Locating a prescribed band gap within a set of crystals of space group Cm

The question is which of 8 crystals of space group Cm has a band gap of 6.8 eV, to within 0.1 eV. Candidates are calculated one after the other with PBE0 in VASP. Before these calculations, all structures had been relaxed with LDA. For each candidate the mean atomic mass is known in advance, as listed below.

| candidate | mean atomic mass (u) |
|---|---|
| AlIn4As2P3 | 72.90 |
| Sc2TiSiO7 | 25.26 |
| VCd2AsO7 | 42.06 |
| GaIn2P3 | 65.38 |
| GePbSe3 | 103.35 |
| TaVSb2O10 | 45.39 |
| HfTi2Pb3O9 | 69.32 |
| ZrTi2Pb3O9 | 63.50 |

Among crystals of space group Cm, a higher mean atomic mass mostly goes with a smaller value of the band gap, according to earlier results. The search uses this relation.

The search starts with VCd2AsO7, which gives 5.3 eV.

The value falls short of the target, so the search moves to a lower mean atomic mass. The next candidate, Sc2TiSiO7, has 25.26 u. It yields 6.8 eV.

This is the crystal that was looked for. No further candidate needs to be examined.